### Determination of the pressure that sets the band gap of H2C3S2 (P2_1/c)

This section determines the pressure for which H2C3S2 (P2_1/c) has a band gap of 0.788 eV, with a tolerance of 0.030 eV. The calculations were done with VASP at the LDA level. Structures were taken from a prior relaxation with r2SCAN+D3(BJ). Runs are limited to 0, 2, 4, 6 and 8 GPa.

At 8 GPa, the calculated value is 0.552 eV. Starting from an end setting gave a result that is too low. The search therefore proceeds in the one direction left open, to 6 GPa, where the result is 0.659 eV. A straight line through the last two points meets the target at about 3.6 GPa, so the next run is at 4 GPa, the nearest available setting. It gives 0.787 eV. The result is within the tolerance, so no further runs are needed. Total: three runs.

The table below gives the complete sequence of runs.

```
pressure (GPa)  band gap (eV)
8                       0.552
6                       0.659
4                       0.787
```